I ask at which biaxial strain in the (001) plane the minimum optical phonon frequency of Cu3Rh (Cmmm) reaches 89.2 cm⁻¹, within 0.6 cm⁻¹, and answer this with PET-OMAD-S calculations in UPET 0.3.1. For this question I was limited to -1.5, -0.75, 0, +0.75 and +1.5 %.

My first run, at -1.5 %, gives 93.4 cm⁻¹. My first result, obtained at one limit of the settings, exceeded the target. With only one direction left to explore, I ran -0.75 % next and obtained 91.3 cm⁻¹. The last two runs, joined by a straight line, put the target at roughly 0.00 %. At 0 %, the nearest available setting, I find 89.0 cm⁻¹. This matches the target of 89.2 cm⁻¹ within the tolerance, so I stopped the search after three runs.